Crystals of space group P1 screened by formation energy

The target was a formation energy of -2.73 eV/atom, within 0.10 eV/atom, among 10 crystals of space group P1. Each candidate was calculated separately with PBEsol in the unnamed code. Values of the mean nearest-neighbour distance, taken from earlier calculations, were available for all candidates and are listed below.

| candidate | mean nearest-neighbour distance (Å) |
|---|---|
| HfZn3AlGa2 | 2.737 |
| TaNbS5 | 2.376 |
| ScGaSiGeO7 | 1.749 |
| ZnCu2GeTe3Se | 2.455 |
| Al5Ga2InAs2P6 | 2.384 |
| Mg4Si2GeSnN8 | 1.869 |
| Ge3SnSe2S6 | 2.268 |
| Ti2Si3SnO12 | 1.682 |
| TaNbO5 | 1.926 |
| FeGe2Te2Se | 2.617 |

The choice of candidates followed earlier results for crystals of space group P1, in which a larger mean nearest-neighbour distance mostly came with a higher formation energy.

The first candidate, Al5Ga2InAs2P6, gave a formation energy of -0.45 eV/atom. A result that high called for a smaller mean nearest-neighbour distance. The next candidate, Ti2Si3SnO12, with a mean nearest-neighbour distance of 1.682 Å, gave -2.65 eV/atom. This crystal met the tolerance, and the search stopped after two runs.